# Screening point defects in crystals that contain arsenic for a specified change in volume per atom

We look among 11 point defects in crystals that contain arsenic for one whose change in volume per atom equals -2.16 % to within 0.30 %. Each candidate in turn receives a PBE calculation in GPAW 26.7.0. The starting point is the distance to the site's neighbours of each candidate, which earlier calculations supply as follows.

\begin{tabular}{lrrr}
\hline
candidate & crystal structure & defect & mean distance to neighbours (Å) \\
\hline
Ga2In4SbAs5 & P3m1 & 6.67\% Si & 2.5412 \\
Al2AsP & Pm & 8.33\% C & 2.0181 \\
Ga3InAs4 & P-43m & 12.5\% Si & 2.4715 \\
Li4Zn4As3P & P-43m & In-doped, cell of 24 atoms & 2.6943 \\
NbAsP & C2/m & 16.7\% W & 2.6522 \\
Ga2InAs3 & P3m1 & Si-doped, cell of 24 atoms & 2.4634 \\
Al8As5P3 & Cm & C-doped, cell of 32 atoms & 2.0266 \\
In2AsP & P3m1 & Sn-doped, cell of 36 atoms & 2.6530 \\
B6As & R-3m & Ge-doped, cell of 28 atoms & 2.1206 \\
Ga2In2AsP3 & Pm & 25\% Cd & 2.5553 \\
Al2Ga3As5 & R3m & Te-doped, cell of 30 atoms & 2.7258 \\
\hline
\end{tabular}

The choice of candidates draws on earlier results for point defects in crystals that contain arsenic: within this group, a larger change in volume per atom mostly accompanies a larger distance to the site's neighbours.

We begin with Ga2In2AsP3 with 25% Cd, which gives 2.29 %. The value lies above the target. We therefore choose Ge-doped B6As, with a smaller distance to the site's neighbours of 2.1206 Å, and obtain 4.97 %. The result for Ge-doped B6As moves away from the target, against the rule of thumb, so the distance to the site's neighbours is not all that counts. We continue the search. Since the result exceeds the target, the next candidate has a smaller distance to the site's neighbours. We take Al2AsP with 8.33% C (2.0181 Å) and find -2.24 %. The result meets the target of -2.16 %, so this crystal is the one sought.